A search among crystals of three elements for a given maximum zone-centre phonon frequency without LO shift

Which of 12 crystals of three elements has a maximum zone-centre phonon frequency without LO shift of 156.3 cm⁻¹, within 20.0 cm⁻¹? The maximum zone-centre phonon frequency without LO shift is calculated for one candidate at a time, with HSE06 in the unnamed plane-wave code. For each candidate, the known mean atomic mass is shown in the table.

| candidate | mean atomic mass (u) |
|---|---|
| ScSiO (R-3m) | 29.68 |
| BaZn2Ni (R3m) | 81.70 |
| Lu2BiAs (P4/nmm) | 158.46 |
| FeCo2Pb (Heusler) | 95.23 |
| Al2NiRh (Heusler) | 53.89 |
| ZnCdO2 (P4/mmm) | 52.45 |
| Ga2PN (P4/mmm) | 46.11 |
| GaAu5P (P4/mmm) | 155.08 |
| BaCu2O2 (I4_1/amd) | 59.28 |
| TiAl5Cu (P4/mmm) | 35.19 |
| LuVO4 (I4_1/amd) | 48.32 |
| InAg2Au (P4/mmm) | 131.88 |

We choose candidates using a trend in earlier results for crystals of three elements. In these, the maximum zone-centre phonon frequency without LO shift is mostly lower when the mean atomic mass is higher.

The first candidate is BaZn2Ni. Its maximum zone-centre phonon frequency without LO shift comes out at 204.3 cm⁻¹.

Too high. A crystal with a higher mean atomic mass is next. FeCo2Pb has 95.23 u and gives 188.7 cm⁻¹.

A linear estimate from the last two results gives a mean atomic mass of about 123.33 u. The closest remaining candidate is InAg2Au, at 131.88 u. It gives 143.4 cm⁻¹.

This crystal meets the target. The search took three runs.